Target: a volume per atom of 18.985 Å³ for Cu3SbS4 (I-42m), within 0.010 Å³. Setting varied: biaxial strain in the (001) plane. Method: PBEsol in GPAW. The data set covers -0.75, 0, +0.75 and +1.5 % and no other settings.

At 0 %, the first run gives 19.072 Å³. The current value is too high. The next setting is -0.75 %, because stretching a crystal usually gives it more volume. The result is 18.979 Å³. This is close enough to 18.985 Å³. The search is complete. The runs can be interpolated. This puts exactly 18.985 Å³ at about -0.702 %.